For WS2 (R3m), we search for the biaxial strain in the (0001) plane that brings the strain normal to the plane to -0.73 %, accepting any result within 0.08 %. All runs use PET-MAD-S 1.6+D3(BJ) in UPET. Runs are available at -2.4, -1.2, +1.2 and +2.4 % and at no other settings.

Starting at -1.2 %, we get a result of 0.40 %. The value obtained so far is too high. Since a crystal that is stretched in a plane usually gets thinner across it, the next run uses +2.4 %, which gives -0.68 %. With this result inside the tolerance, we stop after two runs.